Finding the pressure that gives MgZr2Hf (Pmm2) a prescribed density of states near the Fermi level

Calculations with PBEsol in VASP 6.6.1 are used to determine the pressure at which the density of states near the Fermi level of MgZr2Hf (Pmm2) equals 1.103 states/eV per atom, within 0.005 states/eV per atom. Calculations can be carried out at the following settings only: 0, 2, 4, 6 and 8 GPa.

A first run is made at 6 GPa, and a value of 1.058 states/eV per atom is obtained. The value falls short of the target, but one run does not show which way to go. A further run at 8 GPa is made, and 1.037 states/eV per atom is obtained. A straight line through the last two runs reaches the target at about 1.7 GPa. The nearest available setting is 2 GPa, which gives 1.105 states/eV per atom. The target of 1.103 states/eV per atom is thus met within the tolerance, and the search is complete after three runs.

The table below lists the runs described above, in the order in which they were performed.

```
pressure (GPa)  DOS within 0.2 eV of the Fermi level (states/eV per atom)
6                                                                   1.058
8                                                                   1.037
2                                                                   1.105
```